### Tuning the mean nearest-neighbour distance of MgZn2Te3 (Cm) by strain along [100] under uniaxial stress

The target was a mean nearest-neighbour distance of 2.6780 Å for MgZn2Te3 (Cm), with a tolerance of 0.0005 Å, and the setting to find was the strain along [100] under uniaxial stress. All runs used r2SCAN in VASP 6.6.1. Runs were possible at 0, +1, +2 and +3 % and at no other settings.

Starting at +1 %, I got 2.6747 Å.

Since stretching a crystal usually moves its atoms apart and the current value was too low, the next run went to +2 %. That run gave 2.6778 Å.

Since that was close enough to 2.6780 Å, no further runs were needed.